Goal: a density of 4.90 g/cm³ for Zn2SeS (P3m1), within 0.01 g/cm³, by adjusting the pressure. All runs use PET-OMat-S+D3(BJ) in UPET. Calculations can be run at 0, 1, 2 and 3 GPa, but not at values in between or beyond these.

I start at 3 GPa, which gives 4.96 g/cm³. The value so far is too high. Since pressure raises the density, I moved to 1 GPa, which gave 4.84 g/cm³. A straight line through the last two runs reaches the target at about 2.0 GPa. The nearest available setting is 2 GPa, which gives 4.90 g/cm³. With that, the target is met and no further runs are needed.